PBEsol calculations in GPAW 26.7.0 are used to find the biaxial strain in the (11-20) plane at which the density of PtRu (WC type) equals 16.696 g/cm³ to within 0.050 g/cm³. Runs are available at -3, -1.5, 0, +1.5 and +3 % and at no other settings.

Starting at +1.5 %, we get a result of 17.021 g/cm³. The value obtained so far is too high. Since stretching a crystal usually lowers its density, the next run uses +3 %, which gives 16.710 g/cm³. This is within the tolerance, so the search is complete.